Finding the shear strain between [100] and [010] that gives HfTi2NbO8 (Pm) a target mean nearest-neighbour distance

Using PBE in VASP, I searched for the shear strain between [100] and [010] that gives HfTi2NbO8 (Pm) a mean nearest-neighbour distance of 1.995 Å, within 0.001 Å. I could only run the calculations at 0, +1.2, +2.4 and +3.6 %.

Starting at 0 %, I get 1.999 Å.

At the extreme setting used first, the computed value is too high. The remaining settings lie on a single side, and +2.4 % is taken next. It gives 1.991 Å.

Drawing a straight line through the last two results, I expect the target at about +1.2 %. At +1.2 %, the nearest setting, I get 1.995 Å.

With this, the search is done. The result is within the tolerance, and it took three runs.